**CoNiSi4 (Pmmn): biaxial strain in the (100) plane required for a given strain normal to the plane**

The biaxial strain in the (100) plane is sought at which the strain normal to the plane of CoNiSi4 (Pmmn) comes to -1.328 %, within 0.200 %. The strain normal to the plane is calculated with r2SCAN in VASP. Restriction: the setting is limited to -3, -1.5, +1.5 and +3 %.

Starting at -3 %: 2.251 %. The value is too high. Given that a crystal that is stretched in a plane usually gets thinner across it, the appropriate next setting is +1.5 %. The run with +1.5 % gives -1.200 %. That meets the target of -1.328 % within the tolerance, so no further run is needed.